The task is to find, among 15 crystals that contain yttrium, a crystal with a degree of spin polarisation near the Fermi level of 85.3 %, give or take 3.0 %. We compute the candidates one by one with PBE in VASP 6.6.1. For each candidate, the volume per atom is known from earlier calculations:

| candidate | volume per atom (Å³) |
|---|---|
| SmY2ClO4 (P4/mmm) | 17.64 |
| GdYAl4 (F-43m) | 20.48 |
| YFe2B2 (I4/mmm) | 12.28 |
| GdYP2 (R-3m) | 23.15 |
| PrY (R-3m) | 32.73 |
| Y3TiO6 (Cm) | 14.05 |
| TbY2ClO4 (P4/mmm) | 17.23 |
| Y2AlCo2As (P4mm) | 18.49 |
| YHfFe2Co2 (Imm2) | 14.78 |
| Y2MnFeO6 (Fm-3m) | 11.08 |
| Y2CoO4 (I4/mmm) | 11.91 |
| GdY (R-3m) | 32.43 |
| LaYFe2O6 (R32) | 11.38 |
| YMnAs2 (P4/nmm) | 18.59 |
| CsYV2O6 (P4/mmm) | 11.95 |

We use a trend from earlier results for crystals that contain yttrium: where the volume per atom is larger, the degree of spin polarisation near the Fermi level is mostly lower. We start with GdYAl4, which gives 23.5 %. Since the result is too low, the next candidate has a smaller volume per atom: Y2MnFeO6, at 11.08 Å³, giving 84.2 %. The result meets the target of 85.3 %, so this is our crystal.